# Tuning the minimum direct gap of Sn3N4 (P31c) through the strain along [1-100] under uniaxial stress

To find the strain along [1-100] under uniaxial stress at which Sn3N4 (P31c) attains a minimum direct gap of 0.801 eV, within 0.010 eV, we performed a series of r2SCAN calculations with the unnamed plane-wave code. All calculations were performed on structures that had previously been relaxed with PBEsol. Since runs are possible only at -2.4, -1.2, 0, +1.2 and +2.4 %, the answer is restricted to these values.

We began at 0 %, where the calculation yields 0.719 eV. As this falls short of the target and the direction of the dependence was not yet known, we made a second run at +2.4 % and obtained 0.593 eV.

Drawing a straight line through the last two points suggests that the target is reached at roughly -1.6 %. At the nearest available setting, -1.2 %, the calculation yields 0.762 eV. A straight line through the last two results reaches the target at about -2.0 %. The nearest available setting is -2.4 %, which gives 0.803 eV. This value lies within the tolerance, so the search was complete after four runs.

All calculations referred to in the preceding paragraphs are gathered in the table below, listed chronologically.

\begin{tabular}{lr}
\hline
strain (\%) & minimum direct gap (eV) \\
\hline
0 & 0.719 \\
2.4 & 0.593 \\
-1.2 & 0.762 \\
-2.4 & 0.803 \\
\hline
\end{tabular}